Using r2SCAN+D3(BJ)-ATM in the unnamed code, we calculate the substitution energy of 12 tantalum-doped crystals one at a time until one reaches −0.8 eV, within 0.2 eV.

Earlier calculations provide the distance to the site's neighbours for all of the candidates, summarised in the table that follows.

```
candidate  crystal structure                      defect  mean distance to neighbours (Å)
ZrHf2TiO8              P-42m  Ta-doped, cell of 48 atoms                            2.177
NbSiC2                  P3m1  Ta-doped, cell of 32 atoms                            2.055
InN                 wurtzite  Ta-doped, cell of 36 atoms                            1.963
KNbO3                   Amm2  Ta-doped, cell of 40 atoms                            2.005
HfW2O8                 P-3m1  Ta-doped, cell of 33 atoms                            1.846
Hf3Te2S4                P3m1  Ta-doped, cell of 36 atoms                            2.512
CaMoO4                I4_1/a  Ta-doped, cell of 48 atoms                            1.864
SrMoO4                I4_1/a  Ta-doped, cell of 24 atoms                            1.861
BaSrZr2O6              I-42m  Ta-doped, cell of 40 atoms                            2.015
CuInS2                 I-42d  Ta-doped, cell of 32 atoms                            2.388
LaVO4                 P2_1/c  Ta-doped, cell of 24 atoms                            1.857
Ge2SnO6                   C2  Ta-doped, cell of 36 atoms                            1.848
```

Earlier results give a useful pointer here: among tantalum-doped crystals, those with a larger distance to the site's neighbours tend, in most cases, to have a higher substitution energy as well.

The first candidate is Ta-doped NbSiC2, and its substitution energy comes out as −0.2 eV. Being above the target, this result leads us to Ta-doped InN, which has a smaller distance to the site's neighbours of 1.963 Å. The calculation returns −1.7 eV. A straight line through the last two results puts the target at a distance to the site's neighbours of about 2.018 Å. Among the remaining candidates, Ta-doped BaSrZr2O6 comes nearest, at 2.015 Å, and it gives 2.5 eV. From a linear estimate based on the last two results, the target should lie at a distance to the site's neighbours near 1.974 Å. The nearest remaining candidate, Ta-doped KNbO3 at 2.005 Å, gives −0.7 eV. This crystal is therefore the one being looked for, and the search stops.